# Finding the biaxial strain in its plane that gives Nb2PdS6 (single layer) a wanted mean nearest-neighbour distance

For Nb2PdS6 (single layer), we search for the biaxial strain in its plane that yields a mean nearest-neighbour distance of 2.4034 Å, allowing a deviation of 0.0010 Å. Each trial is a calculation with rev-vdW-DF2 in CP2K. Runs can be made at -2, -1, 0, +1 and +2 %, but not at values in between or beyond these.

We begin at 0 %, where the calculation yields 2.4157 Å.

The result up to this point is too high. It is known that stretching a crystal usually moves its atoms apart, so the setting has to be shifted accordingly, and with -1 % the calculation gives 2.4095 Å.

A straight line through the last two runs reaches the target at about -2.0 %. The nearest available setting is -2 %, and there the result is 2.4037 Å.

With this result inside the tolerance, the search stops, having taken three runs in total.